**Lattice parameter c of WMoO6 (P4/nmm) as a function of pressure**

At which pressure does the lattice parameter c of WMoO6 (P4/nmm) equal 8.00 Å, within 0.02 Å? The question is answered by PET-MAD-S 1.6 calculations in UPET 0.3.1. Calculations can be carried out only at the following settings: 0, 2.5, 5 and 10 GPa.

The initial run is made at 0 GPa and gives 8.13 Å. At this stage the result was too high. It is known that pressure usually shortens the lattice parameters. Accordingly, the search moved to 5 GPa, where the calculated value was 7.90 Å. A straight line through the last two runs reaches the target at about 2.8 GPa. The nearest available setting, 2.5 GPa, gives 7.99 Å. As this is within the tolerance of the target value, no further runs were made. The search required three runs.